## Finding a prescribed ionisation energy within films with (11-20) faces that contain phosphorus

Among 9 films with (11-20) faces that contain phosphorus, we seek one with an ionisation energy of 6.00 eV (within 0.07 eV). Candidates are calculated singly, with HSE06 in VASP, until one meets this. The geometries were not relaxed with the method used here but beforehand with PBE.

Earlier calculations give the band gap for every candidate, as set out in the following table.

```
candidate            crystal structure                    film  band gap (eV)
In2B2SbP3(11-20)                     –  7 Å, Sb at the surface           0.97
Zn2Si2BiAsP2(11-20)                  –  8 Å, Bi at the surface           0.20
Al5B5As8P2(11-20)                    –   9 Å, P at the surface           1.03
AlB2AsP2(11-20)                   P3m1                   3.5 Å           2.23
In4BiSbP2(11-20)                     –  9 Å, Bi at the surface           1.36
AlGaPN(11-20)                     P3m1                  10.6 Å           1.22
K4ZnP2(11-20)                     R-3m                   5.7 Å           0.98
Al5As4P(11-20)                     R3m                   8.0 Å           1.88
Al5As3P2(11-20)                    R3m                   8.0 Å           1.93
```

Earlier results for films with (11-20) faces that contain phosphorus show that those with a larger band gap mostly have a higher ionisation energy. This guides the choice of the next candidate.

First, K4ZnP2(11-20) is calculated, giving 2.33 eV. That is too low, so the next candidate is a crystal with a larger band gap: AlB2AsP2(11-20), whose band gap is 2.23 eV. It gives 6.05 eV. The result fits the target, so this is the crystal in question. In all, two runs were made.